Among 11 single layers, a crystal with an electron affinity of 5.4 eV, within 0.1 eV, was sought by calculating the electron affinity of one candidate after another with rev-vdW-DF2 in VASP. Before the calculations, the structures were relaxed with PBE+D3(BJ). The band gap of each candidate is known from earlier calculations and is listed in the following table.

| candidate | band gap (eV) |
|---|---|
| SiP2 | 1.3 |
| WMoSe4 | 1.5 |
| SnS2 | 1.5 |
| InSe | 1.6 |
| ZrSnS4 | 0.2 |
| Bi2S3 | 1.1 |
| PbI2 | 2.5 |
| WTeS | 1.3 |
| GeSnSe4 | 0.2 |
| ZrHf2Se6 | 0.4 |
| W2SeS3 | 1.8 |

For single layers, earlier calculations indicate that the electron affinity is mostly smaller where the band gap is larger. The search made use of this. The first candidate is ZrSnS4, whose electron affinity comes out as 6.4 eV. The value being too high, the search turns to Bi2S3, which has a larger band gap (1.1 eV). Its calculated value is 5.5 eV. This crystal is therefore the one that was sought, and the search ended there.